# Matching a desired work function within a set of films with (100) faces that contain copper

To find a crystal among 10 films with (100) faces that contain copper whose work function is 4.670 eV, within 0.060 eV, we run PBEsol calculations in Quantum ESPRESSO 7.5 for one candidate at a time.

The following table gives the mean nearest-neighbour distance of the candidates, as found in earlier calculations.

| candidate | crystal structure | film | mean nearest-neighbour distance (Å) |
|---|---|---|---|
| AlCu(100) | C2/m | 5.9 Å | 2.411 |
| Al2CoCu(100) | Pmn2_1 | 8.2 Å | 2.413 |
| ZrCuSiAs(100) | P4/nmm | 7.3 Å | 2.481 |
| InCuF4(100) | C2/m | 6.9 Å | 2.010 |
| In4CuAg(100) | I422 | 6.8 Å | 2.728 |
| Al4CuRu(100) | I422 | 11.9 Å | 2.489 |
| K2Cu2Au(100) | – | 7 Å, Cu at the surface | 2.805 |
| CoNiCu(100) | C2/m | 12.2 Å | 2.428 |
| NiCu2(100) | Immm | 5.0 Å | 2.408 |
| SrNiCuAs2(100) | I-4m2 | 6.2 Å | 2.492 |

In earlier results for films with (100) faces that contain copper, the mean nearest-neighbour distance and the work function mostly move in opposite directions, those with a larger mean nearest-neighbour distance having a smaller work function. We follow this trend in choosing. The search opens with SrNiCuAs2(100), whose work function is 3.752 eV. The result is too low. Following the rule of thumb, we pick AlCu(100), which has a smaller mean nearest-neighbour distance of 2.411 Å, and obtain 4.290 eV. Following a straight line through the previous two results leads to a mean nearest-neighbour distance of about 2.354 Å, so the next candidate is NiCu2(100), at 2.408 Å. It gives 4.616 eV. This is the crystal we wanted, and the search ended after three runs.